Finding a crystal with a given density of states near the Fermi level among films that contain titanium

Which of 9 films that contain titanium has a density of states near the Fermi level of 0.26 states/eV per atom, within 0.05 states/eV per atom? I calculate the density of states near the Fermi level with PBE in VASP, one candidate at a time.

I list below the known mean nearest-neighbour distance of the candidates, as obtained in earlier calculations.

```
candidate      crystal structure                    film  mean nearest-neighbour distance (Å)
LiTiO2(110)               P4/mmm                   6.3 Å                                1.985
TiGaCo2(110)                   –  8 Å, Ga at the surface                                2.474
TiNb2Mo(010)                   –  9 Å, Ti at the surface                                2.758
HfTiCN(110)               P4/mmm                   8.9 Å                                2.142
TiAlCo2(110)              P4/mmm                   6.2 Å                                2.460
TiMo2(010)                  Fmmm                   4.6 Å                                2.564
ZrTi4N5(001)                I4/m                   4.3 Å                                2.094
TiAlCoNi(110)               P4mm                   6.3 Å                                2.457
Hf2TiN3(010)                Immm                   4.5 Å                                2.177
```

I choose the next candidate using a trend seen earlier for films that contain titanium: where the mean nearest-neighbour distance is larger, the density of states near the Fermi level is mostly higher as well.

My first run is for TiNb2Mo(010), and the result is 1.43 states/eV per atom. Too high, so I move to a smaller mean nearest-neighbour distance and pick ZrTi4N5(001) (2.094 Å). The result is 0.50 states/eV per atom. That is too high, so I take a crystal with a smaller mean nearest-neighbour distance next: LiTiO2(110), whose mean nearest-neighbour distance is 1.985 Å. It gives 0.27 states/eV per atom. With this crystal the search is complete after three runs.